### Setting the Young's modulus of CsF (rock salt) by adjustment of share of Cs replaced by Rb

The task is to determine the share of Cs replaced by Rb at which the Young's modulus of CsF (rock salt) reaches 38.41 GPa, within 0.50 GPa. This is addressed by calculations with PET-OMAD-S in UPET. Only the following settings can be evaluated: 0, 25, 50, 75 and 100 %.

The search begins at 0 %, which gives 29.07 GPa. With the first run at the limit of the range giving too low a value, the remaining settings all lie on one side of it. Of these, 50 % is taken next. The result is 32.73 GPa. As the last step was in the right direction but too small, the setting is advanced to 100 %. The result is 38.10 GPa. The result is close enough to the target, and the search stops after three runs.